# Mean nearest-neighbour distance of crystals of three elements: search for a set value

Of 11 crystals of three elements, one with a mean nearest-neighbour distance of 2.654 Å, within 0.040 Å, is sought. Each candidate is calculated in turn with PET-OMat-S in UPET. Known in advance, the mean atomic mass of every candidate:

| candidate | mean atomic mass (u) |
|---|---|
| Ni3Ag2Ru5 (Cmmm) | 89.7 |
| NaNbO3 (R3m) | 32.8 |
| Ta2VO6 (P4_2/mnm) | 56.5 |
| NbW2Si6 (C2/m) | 69.9 |
| HgPbTe2 (R-3m) | 165.7 |
| GePbSe2 (P4/mmm) | 109.4 |
| MnHgSe2 (R3m) | 103.4 |
| CoNiSi4 (P4/mmm) | 38.3 |
| GaIn3Bi4 (P-43m) | 156.3 |
| AlGa3Sb4 (Cm) | 90.4 |
| Tl2MoO6 (P-31m) | 66.7 |

Earlier results for crystals of three elements show that those with a higher mean atomic mass mostly have a larger mean nearest-neighbour distance. This guides the choice among the candidates. Run 1, HgPbTe2: 3.149 Å. Too high, so a crystal with a lower mean atomic mass is next: GePbSe2, with mean atomic mass 109.4 u. It gives 2.992 Å. Since the last result is too high, the next candidate has a lower mean atomic mass: Tl2MoO6, at 66.7 u, giving 2.019 Å. A straight line through the last two results puts the target at a mean atomic mass of about 94.6 u. Nearest among those left: AlGa3Sb4 (90.4 u), which gives 2.690 Å. This crystal is the one sought, and the search ends.